A search for a given mean nearest-neighbour distance among crystals that contain copper

Task: among 10 crystals that contain copper, find one with a mean nearest-neighbour distance of 2.658 Å, within 0.030 Å. Each candidate is calculated separately with PBEsol in VASP.

The following table gives the mean atomic mass, which is known in advance for all candidates:

```
candidate    structure  mean atomic mass (u)
Sc2Hf2Cu3Ag       I4mm                  93.2
MnCu3N          P4/mmm                  51.9
TaNbCu6S8        P-42m                  57.0
CuRhSbAs          P3m1                  90.8
Mg2CdCu3As4      P-42m                  65.1
NiCuRu2            R3m                  81.1
InCuPd2         P4/mmm                  97.8
NiCu2Ag3Sn2       Amm2                  93.4
SrLaCuO4          Cmmm                  50.6
Sr2CuSbO6        Fm-3m                  45.7
```

In earlier results for crystals that contain copper, crystals with a higher mean atomic mass mostly show a larger mean nearest-neighbour distance. That is the rule used here to select candidates.

Starting with SrLaCuO4, the result is 2.096 Å. Since the result is too low, we pick a crystal with a higher mean atomic mass, namely Sc2Hf2Cu3Ag (93.2 u), and get 2.779 Å. A straight line through the last two results puts the target at a mean atomic mass of about 85.7 u. Among the candidates left, NiCuRu2 comes nearest (81.1 u), and it gives 2.530 Å. Next, a linear estimate from the last two results gives a mean atomic mass of about 87.3 u, so CuRhSbAs (90.8 u) is calculated. It gives 2.557 Å. The search ends here with no crystal found. The results and the guiding rule indicate that reaching the target of 2.658 Å would need a mean atomic mass between 90.8 u and 93.2 u. None of the remaining candidates has a mean atomic mass in that interval. Closest was CuRhSbAs, at 2.557 Å.